A search among crystals of three elements for a chosen effective hole mass

The task is to identify, from 15 crystals of three elements, a crystal whose effective hole mass equals 2.95 mₑ within 0.06 mₑ. I proceed candidate by candidate, calculating the effective hole mass with HSE06 in VASP.

The table below gives the band gap for each candidate, as obtained in earlier calculations.

\begin{tabular}{lrr}
\hline
candidate & structure & band gap (eV) \\
\hline
Cs2Pb2O3 & R-3m & 2.09 \\
Mg3CdSe4 & P-43m & 2.99 \\
TaAgO3 & cubic perovskite & 3.42 \\
MgGeSb2 & I-42d & 0.94 \\
GaIn6P7 & R3 & 1.56 \\
Al2TeS2 & I4\_1md & 3.57 \\
SiSn3O8 & P3m1 & 3.91 \\
Ga2SiSe & I-42d & 1.77 \\
MgGeAs2 & I-42d & 1.54 \\
MgHg2Te3 & P3m1 & 0.59 \\
CuBSe2 & I-42d & 2.41 \\
CdAg2I4 & I-42m & 2.95 \\
LuGaO3 & cubic perovskite & 4.59 \\
GaCuS2 & R-3m & 1.62 \\
MgZn2P2 & P-3m1 & 1.17 \\
\hline
\end{tabular}

For crystals of three elements, previous results indicate that the effective hole mass is mostly larger when the band gap is larger. This tells me which candidate to take next.

1. The first candidate is MgHg2Te3, with an effective hole mass of 0.12 mₑ.
2. This is too low, so I turned to a crystal with a larger band gap: SiSn3O8, whose band gap is 3.91 eV. It gives 2.95 mₑ.

This is the crystal I was looking for, so the search ends here, after two runs.